Our question concerns SiGe2Sn (P-4m2): for which strain along [100] under uniaxial stress is its mean nearest-neighbour distance equal to 2.4828 Å, within a tolerance of 0.0010 Å? We answer it by calculation, using VASP 6.6.1 with rSCAN. The calculations can be carried out only at the following settings: -3, -2, -1 and 0 %.

A first calculation is made at 0 %. The result is 2.4899 Å. The value so far is too high. We know that stretching a crystal usually moves its atoms apart, so the next setting to try is −2 %. It gives 2.4752 Å. A straight line through the last two results reaches the target at about −1.0 %. The nearest available setting is −1 %, which gives 2.4825 Å. This lies within the tolerance, and we stop the search at this point.